Target: a lattice parameter a of 3.526 Å for PdPt5SiGe2 (Amm2), within 0.005 Å. Setting varied: pressure. Method: PBEsol in VASP. The data set covers 0, 3, 6 and 9 GPa and no other settings.

Run 1 is at 0 GPa. The result is 3.561 Å. The last value was too high. It is known that pressure usually shortens the lattice parameters. The next run therefore uses 6 GPa, and the result is 3.511 Å. A linear estimate from the last two runs gives about 4.2 GPa. We run at the nearest setting, 3 GPa, and get 3.535 Å. No available setting works. 3 GPa gives a result on one side of 3.526 Å and 6 GPa on the other. They are neighbours. Both miss the tolerance. The nearest result is 3.535 Å, from 3 GPa. Interpolating between the two gives about 4.1 GPa.

The following table gives every run in order.

\begin{tabular}{lr}
\hline
pressure (GPa) & a (Å) \\
\hline
0 & 3.561 \\
6 & 3.511 \\
3 & 3.535 \\
\hline
\end{tabular}